To find the biaxial strain in the (001) plane for which the band gap of LiI (rock salt) equals 5.872 eV within 0.008 eV, we run a series of G0W0@PBE calculations in ABINIT. All calculations start from structures that had already been relaxed with PBEsol. We can run calculations at -3, -2, -1 and 0 %, and at no other settings.

The search begins at 0 %, with a result of 5.966 eV. With the first run already at an end of the range and its value too high, there was just one direction left to go. Moving that way to -1 % gave 5.920 eV. A linear estimate from the last two results puts the target near -2.0 %. We therefore run at -2 %, the closest available setting, and obtain 5.867 eV. This is close enough to the target of 5.872 eV, within the tolerance, and the search ends after three runs.

Here are all of the runs from this part, in the order in which they were made.

```
strain (%)	band gap (eV)
0	5.966
-1	5.920
-2	5.867
```